For ZrSiC2 (R3m), the volume per atom depends on the strain along [0001] under uniaxial stress. The search seeks a volume per atom of 12.87 Å³, within 0.01 Å³. The calculations use CP2K with LDA. Calculations are available only at 0, +0.75, +1.5 and +2.25 %.

The search starts at 0 %. This gives 12.82 Å³. The last result was too low. In general, stretching a crystal usually gives it more volume. This led to +0.75 % as the next setting, with a result of 12.87 Å³. This is within the tolerance, and the search ended.